# Search among crystals of space group Cm for a target band gap

This search looked for a band gap of 1.51 eV, within 0.05 eV, among 12 crystals of space group Cm. The band gap was computed candidate by candidate with HSE06@PBE in GPAW 26.7.0. The crystal structures had been relaxed with PBE before these calculations.

Each candidate's mean atomic mass was available in advance and is tabulated here.

```
candidate      mean atomic mass (u)
AlGa4Sb2As2P                   73.0
MgCd5O6                        56.9
ZnCd4Te2Se2S                   96.0
CdPbS2                         95.9
Al2Ga4SbAs2P3                  58.1
Ca2Mg4Bi3Sb                    92.6
LaY2AlO6                       44.0
Cd2TeS                         96.1
Al2SbP                         51.7
Ge4SnTe4S                      95.2
ZnCdSnPb2Se5                  110.6
Al4Ga4As3P5                    47.9
```

The choice of candidates followed a trend seen in earlier results for crystals of space group Cm: where the mean atomic mass was higher, the band gap was mostly smaller.

1. Candidate 1, Ge4SnTe4S, gave a band gap of 0.59 eV.
2. Too low. A lower mean atomic mass was sought, and AlGa4Sb2As2P, at 73.0 u, gave 0.83 eV.
3. Since the value fell short of the target, Al2Ga4SbAs2P3 was chosen for its lower mean atomic mass of 58.1 u. Its result was 1.26 eV.
4. The last two results, joined by a straight line, pointed to a mean atomic mass of about 49.4 u. Among the remaining crystals, Al4Ga4As3P5 was closest at 47.9 u, giving 1.98 eV.
5. A linear estimate from the last two results placed the target near a mean atomic mass of 54.6 u. The closest candidate left was MgCd5O6, at 56.9 u, which gave 1.36 eV.
6. A straight line through the two latest results set the target near a mean atomic mass of 54.7 u, so Al2SbP, at 51.7 u, was calculated next. It gave 1.50 eV.

It matched 1.51 eV within the tolerance, which identified it as the crystal looked for. The search took six runs.